Dependence of the volume per atom of Ti4CN3 (Cmmm) on biaxial strain in the (100) plane

At which biaxial strain in the (100) plane does Ti4CN3 (Cmmm) attain a volume per atom of 9.701 Å³, within 0.010 Å³? The question was addressed by a series of SevenNet-l3i5 calculations in SevenNet 0.13.0. The runs are restricted to the settings -1, -0.5, 0, +0.5 and +1 %.

Starting at -1 % gave 9.635 Å³. It is known that stretching a crystal usually gives it more volume. Because the current value is too low, 0 % was chosen next, and it yielded 9.758 Å³.

A linear estimate from the last two results places the target near -0.46 %. The closest available setting is -0.5 %, which gave 9.696 Å³. This is within the tolerance of the target, and the search was ended after three runs.

The following table collects every run described in this section, ordered as they were made.

```
strain (%)	volume per atom (Å³)
-1	9.635
0	9.758
-0.5	9.696
```